For 10 crystals that contain boron, the minimum direct gap is not yet known. The crystal that reaches 5.1 eV, within 0.1 eV, is located by calculating the candidates successively with PW91 in SIESTA. These calculations start from structures that had been relaxed with PBE.

As a guide, the table below gives the mean atomic mass, which is known for every candidate:

| candidate | structure | mean atomic mass (u) |
|---|---|---|
| AlB2P3 | P3m1 | 24 |
| AlBN2 | P3m1 | 16 |
| Al5Ga2BN8 | P3m1 | 25 |
| HfB2O5 | P2_1/c | 35 |
| NbBO4 | I4_1/amd | 28 |
| Al2B3N5 | Cm | 16 |
| AlGaBP3 | C222_1 | 33 |
| CaPtB2O6 | R-3 | 35 |
| Al2BAs3 | P3m1 | 48 |
| Al5In2BN8 | P3m1 | 30 |

The selection is guided by a trend found earlier for crystals that contain boron: those with a higher mean atomic mass tend to have a smaller minimum direct gap. The first candidate is CaPtB2O6, for which the minimum direct gap comes out as 2.3 eV. A lower mean atomic mass is called for, as the last value was too low. For AlBN2, with a mean atomic mass of 16 u, the calculation gives 5.1 eV. This crystal is the one sought, and the search concludes after two runs.